Calculations with PBEsol in VASP 6.6.1 serve to find the share of Pb replaced by Sn at which the density of La4Pb3 (I-43d) equals 7.3 g/cm³ within 0.1 g/cm³. Runs could be performed at 0, 16.7, 66.7, 83.3 and 100 % and at no other settings.

Starting at 16.7 %, the result is 8.1 g/cm³. The value is too high, but one run cannot show the direction. A second run at 66.7 % gives 7.3 g/cm³. This lies within the tolerance, and the search ends after two runs.